Using Quantum ESPRESSO with PBEsol, we vary the biaxial strain in the (10-10) plane for AlInO3 (R32) until its strain normal to the plane comes to 1.86 %, within 0.20 %. Runs are possible only at -2, -1, +1 and +2 %, so the answer is limited to these settings.

The search begins at +1 %, which gives -0.81 %. So far the result is too low. It is known that a crystal that is stretched in a plane usually gets thinner across it. This points to -2 % as the next setting, which yields 1.75 %. With this, the target is met and the search is complete.